# Finding the biaxial strain in the (001) plane that gives LaYAl2O6 (I-42m) the wanted minimum direct gap

We look for the biaxial strain in the (001) plane that brings the minimum direct gap of LaYAl2O6 (I-42m) to 3.926 eV, to within 0.030 eV, calculating with PBE in VASP. Only the settings -3, -1.5, 0, +1.5 and +3 % were available for the calculations.

We start at 0 %, which gives 3.680 eV. This is too low, but a single point does not show the direction, so we make a second run at +1.5 %. The result is 3.801 eV. From the last two runs, a linear estimate gives about +3.0 %. We take the nearest available setting, +3 %, and obtain 3.913 eV. With this result inside the tolerance, we can stop the search.